### Which of the crystals of three elements meets a target maximum zone-centre phonon frequency without LO shift?

Using UPET at the PET-MAD-S 1.6 level, we calculate the maximum zone-centre phonon frequency without LO shift of 9 crystals of three elements one at a time until a value of 499.9 cm⁻¹, within 20.0 cm⁻¹, is found. For each candidate, the mean atomic mass is available in advance and is shown below.

| candidate | mean atomic mass (u) |
|---|---|
| Ta5AlC6 (Pmmm) | 83.65 |
| HfNbGe2 (P4/mmm) | 104.16 |
| HfNb3N4 (R-3m) | 64.15 |
| IrMoO5 (Pmma) | 52.60 |
| GePb5C4 (R3m) | 115.67 |
| Ag2AuPd (Pmm2) | 129.78 |
| Al5AgTe8 (F-43m) | 90.26 |
| NbW2Si6 (C222) | 69.90 |
| Al2GaN3 (I-4m2) | 27.62 |

Among crystals of three elements, previous calculations show that a higher mean atomic mass generally accompanies a lower maximum zone-centre phonon frequency without LO shift. The selection is informed by this correlation. For the first candidate, NbW2Si6, the calculated maximum zone-centre phonon frequency without LO shift is 426.2 cm⁻¹. The result is below the target, so HfNb3N4, with a lower mean atomic mass of 64.15 u, is calculated next and gives 505.5 cm⁻¹. This crystal thus satisfies the target, and the search ends after two runs in total.